At which pressure does the lattice parameter c of ZnSiPbS4 (R3m) come to 40.421 Å, within 0.200 Å? The search answers this with optB88-vdW calculations in CP2K 2026.2. Calculations are available only at 0, 1.5, 3, 4.5 and 6 GPa.

The first run is at 0 GPa. It gives 43.566 Å. A result that is too high calls for a change of setting. The change is chosen because pressure usually shortens the lattice parameters. 3 GPa is taken next. It yields 41.502 Å. By a straight line through the last two results, the target lies at about 4.6 GPa. Of the available settings, 4.5 GPa is nearest. It yields 40.936 Å. A linear estimate gives about 5.9 GPa. The run is made at 6 GPa, as close as the settings allow. The result is 40.504 Å. The target of 40.421 Å is reached within the tolerance. The search ends after four runs.